Among 13 crystals of space group P3m1 that contain oxygen, the aim is a density of 8.172 g/cm³ within 0.200 g/cm³. Candidates are calculated one after another with SevenNet-l3i5 in SevenNet.

Below, each candidate appears with its known mean atomic mass.

| candidate | mean atomic mass (u) |
|---|---|
| MgZn3O4 | 35.56 |
| Ga2CO | 41.86 |
| Ce2LuScO6 | 59.62 |
| CaZnCd2O4 | 49.28 |
| ScBiO3 | 60.39 |
| Zn5CuO6 | 40.54 |
| Si3CO8 | 18.69 |
| MgHgO2 | 64.22 |
| Zn2CdHg3O6 | 78.41 |
| La2YScO6 | 50.77 |
| SiSn3O8 | 42.68 |
| Ba2SrTi3O9 | 43.32 |
| MgZnSn2O4 | 48.89 |

Since earlier results for crystals of space group P3m1 that contain oxygen show a higher density mostly where the mean atomic mass is higher, the candidates are chosen with this in mind.

A first calculation, for Ce2LuScO6, yields a density of 7.071 g/cm³. The next candidate, MgHgO2, has a higher mean atomic mass (64.22 u), as the last result was too low. It gives 6.985 g/cm³. With MgHgO2, the result moved away from the target, so factors other than the mean atomic mass play a part. The search goes on. The next candidate, Zn2CdHg3O6, has a higher mean atomic mass (78.41 u), as the last result was too low. It gives 8.083 g/cm³. That is close enough to 8.172 g/cm³, so the search stops after three runs.